The goal is a strain normal to the plane of −0.494 % for Nb2O5 (Pbam), within 0.050 %, by adjusting the biaxial strain in the (001) plane. The runs below were done with r2SCAN in the unnamed plane-wave code. The set of settings is fixed at -1.5, -0.75, +0.75 and +1.5 %, and runs outside that set are not possible.

A first run at −0.75 % comes out at −0.266 %.

Since the result is too high and a single run cannot tell the direction, I checked −1.5 % as well. The result there is −0.511 %.

That counts as a match for the target, and the search is finished after two runs.

Interpolated between the calculated points, the setting for exactly −0.494 % is roughly −1.448 %.